Calculations with MACE-MPA-0 in MACE 0.3.16 are used to search 12 crystals that contain selenium. The target is an elastic constant C11 of 128.72 GPa, with a tolerance of 4.00 GPa. One candidate is calculated at a time.

We begin with known results. Earlier calculations provide the volume per atom of each candidate, as listed below.

| candidate | volume per atom (Å³) |
|---|---|
| La2CuP2Se (P-6m2) | 30.851 |
| Zn4TeSe2S (I-42m) | 24.158 |
| Sn2SeO3 (R-3m) | 17.635 |
| Zn4Se3S (Pm-3m) | 18.631 |
| ZnNiSe2 (R-3m) | 17.567 |
| ScAl2GaSe6 (R3) | 22.035 |
| ZrSiSe (P4/nmm) | 18.566 |
| GaInBi2Se6 (P-6m2) | 29.279 |
| Mn2TeSe (R3m) | 29.478 |
| CsAu3Se2 (P-3m1) | 33.951 |
| CdSiSeC (P3m1) | 19.879 |
| MnGe3TeSe3 (P4/mmm) | 23.035 |

Earlier results suggest a rule that holds for crystals that contain selenium. Where the volume per atom is larger, the elastic constant C11 is mostly lower. We follow this rule in choosing candidates.

The starting candidate is Zn4Se3S. The value obtained is 115.71 GPa.

This is too low. The next candidate should have a smaller volume per atom. We take ZnNiSe2, with a volume per atom of 17.567 Å³. It gives 130.64 GPa.

The result matches the target of 128.72 GPa. This crystal is the one sought.